Using rev-vdW-DF2 in CP2K, we calculate the density of 11 crystals that contain sulfur one by one until one reaches 5.371 g/cm³, within 0.200 g/cm³.

The table below lists each candidate with its mean atomic mass, which is known in advance.

```
candidate,structure,mean atomic mass (u)
Re4Te7S,Cm,139.2
ZrHf2S6,P-3m1,71.2
W3MoS12,P4,64.5
Pb2SeS,P4mm,131.4
NbWTe2S2,P-6m2,99.3
Cu2ZnSnS4,I-4,54.9
Ti4Se7S,P3m1,64.7
ZrTi2SnS8,P2,46.8
CaYSbS,P4/mmm,70.7
Se3S5,Cm,49.7
WMo3Te6S2,P-6m2,108.5
```

To choose among the candidates, we use what earlier results for crystals that contain sulfur show: a higher mean atomic mass mostly comes with a higher density.

First calculated is WMo3Te6S2, and the result is 7.380 g/cm³.

Since the result lies above the target, we turn to a crystal with a lower mean atomic mass. This is ZrHf2S6, at 71.2 u, and it gives 5.450 g/cm³.

This crystal is the one that was looked for, so the search ends here.